### Finding the share of Si replaced by Al that gives ZrTiSi2 (P2_1/m) a chosen lattice parameter a

The aim here is to find the share of Si replaced by Al at which ZrTiSi2 (P2_1/m) has a lattice parameter a of 5.1686 Å, within 0.0040 Å. The lattice parameter a was calculated with r2SCAN in the unnamed plane-wave code. Only the settings 0, 6.25, 12.5 and 25 % are accessible in these calculations.

Starting at 6.25 %, we obtain 5.1872 Å. Because the value is too high and one run gives no direction, we made a second run at 12.5 %. This yields 5.2139 Å. The linear estimate based on the last two runs is about 1.9 %. At 0 %, the nearest setting available, the result is 5.1688 Å. This value is close enough to the target of 5.1686 Å, and no further runs are needed.